## The Debye temperature of crystals of space group P3m1 and the search for a wanted value

Among 9 crystals of space group P3m1, the task is to identify a crystal whose Debye temperature equals 233 K within 8 K. Each candidate in turn is calculated with PET-OMat-S in UPET.

The mean nearest-neighbour distance of each candidate, known from earlier calculations, is listed in the table below.

```
candidate,mean nearest-neighbour distance (Å)
Ga3CoCu,2.443
Zn2TeSe,2.539
Mg3TeSeS,2.569
Al2Ga6AsP7,2.393
Al6Sb3As2P,2.533
Hf5Ti3C4,2.355
NbVN2,1.933
TaCrMo4N6,2.153
Hg4Te2SeS,2.728
```

Earlier results for crystals of space group P3m1 indicate that a larger mean nearest-neighbour distance mostly goes together with a lower Debye temperature. The choice of candidates was based on this. As a starting point, Hg4Te2SeS is calculated, giving a Debye temperature of 140 K. As this is below the target, the next candidate is Zn2TeSe, whose mean nearest-neighbour distance of 2.539 Å is smaller. Its calculation yields 231 K. This crystal is therefore the one that was sought, found after two runs.